**Volume per atom of ScNiSb (half-Heusler) as a function of share of Ni replaced by Pd**

The question is which share of Ni replaced by Pd brings the volume per atom of ScNiSb (half-Heusler) to 18.278 Å³, within 0.100 Å³. It is answered by PBEsol calculations carried out with VASP 6.6.1. Runs are available at 0, 25, 50, 75 and 100 % and at no intermediate or further settings.

The first calculation is done at 25 % and gives 18.968 Å³.
Too high a value was obtained. With only one run the direction is unknown, so a second one is done at 50 %. It gives 19.583 Å³.
The last step went in the wrong direction, so the next run is at 0 %, on the other side. It gives 18.324 Å³.
This is sufficiently close to the target of 18.278 Å³, so the search ends after three runs.